## The pressure required for a set band gap in PbTe (rock salt)

We seek the pressure at which PbTe (rock salt) has a band gap of 0.90 eV, to within 0.01 eV. The band gap is calculated with HSE06@PBE using GPAW 26.7.0. The crystal structures were relaxed beforehand with PBEsol. Consider only 0, 0.5, 1 and 1.5 GPa, since runs at any other setting are not possible here.

The first run, at 0 GPa, gives 0.99 eV.

At the outermost setting the value is too high. The remaining candidates all lie on one side, and the next is 0.5 GPa. This run gives 0.96 eV.

From the last two runs, a linear estimate gives 1.50 GPa. The run at the nearest setting, 1.5 GPa, yields 0.90 eV.

The value 0.90 eV at 1.5 GPa satisfies the condition. The search ends after three runs.

The complete sequence of runs is summarized below.

```
pressure (GPa)  band gap (eV)
0                        0.99
0.5                      0.96
1.5                      0.90
```